Which of 15 crystals that contain phosphorus has a bulk modulus of 175.38 GPa, within 5.00 GPa? The bulk modulus is calculated for one candidate at a time with PBE in the unnamed plane-wave code.

The table below lists the formation energy of each candidate, as known from earlier calculations.

```
candidate      structure  formation energy (eV/atom)
Ti2InNi2P            R3m                     -0.5378
In4SbAs2P             Cm                     -0.1858
AlGa2B3P6             Cm                     -0.1819
In6Sb3AsP2          P31m                     -0.1275
Ga7Sb3AsP3            R3                     -0.2648
Al3In3SbAs3P2       P31m                     -0.3129
In4SbAs2P           Amm2                     -0.1804
In2BSb2P            P3m1                      0.2159
GaIn4P5              R3m                     -0.2585
Al5Sb2As2P            Cm                     -0.3587
InPS4                I-4                     -0.3791
V2MnCoP2             R3m                     -0.6646
AlGaPN              P3m1                     -0.4172
In4SbAsP2             Pm                     -0.1666
Sn3P4             P6_3/m                      0.2355
```

Among crystals that contain phosphorus, a higher formation energy has in earlier results mostly gone together with a lower bulk modulus. The search draws on this tendency.

Starting with Al3In3SbAs3P2, we obtain 58.18 GPa. Since the value is too low, the next candidate should have a lower formation energy. For Ti2InNi2P (-0.5378 eV/atom), the result is 133.70 GPa. A linear estimate gives a formation energy of about -0.6619 eV/atom for the target. Of the candidates left, V2MnCoP2 lies closest, at -0.6646 eV/atom. It gives 205.00 GPa. The search ends without a match. On the results so far and the rule that guided the search, the wanted crystal should have a formation energy between -0.6646 eV/atom and -0.5378 eV/atom. None of the untried candidates lies in that range. The closest result was that of V2MnCoP2, at 205.00 GPa.